**Choosing the pressure that gives HgTe (zinc blende) a target lattice parameter a**

In this exercise we ask at which pressure the lattice parameter a of HgTe (zinc blende) reaches 6.472 Å, within 0.008 Å. We answer it with AM05 calculations in SIESTA. Only the settings 0, 1, 2 and 4 GPa are open to us, so we work with these.

We start at 0 GPa. The result is 6.552 Å. With the result too high, we use a piece of physics: pressure usually shortens the lattice parameters. That puts the next setting at 2 GPa, and the calculation gives 6.469 Å. The result falls within the tolerance, so the search is finished after two runs. To hit 6.472 Å exactly, interpolation between the runs suggests a setting of about 1.93 GPa.